This work finds, by PET-OMAD-S calculations with UPET, the biaxial strain in the (0001) plane for which the density of TaCuS2 (P6_3mc) equals 7.94 g/cm³ to within 0.03 g/cm³. We considered exclusively the values -3, -1.5, 0, +1.5 and +3 %.

The first run, at 0 %, gives 8.10 g/cm³.

The value so far is too high. Since stretching a crystal usually lowers its density, the next run uses +1.5 % and gives 7.95 g/cm³.

This value is within the tolerance, and the search stops here after two runs.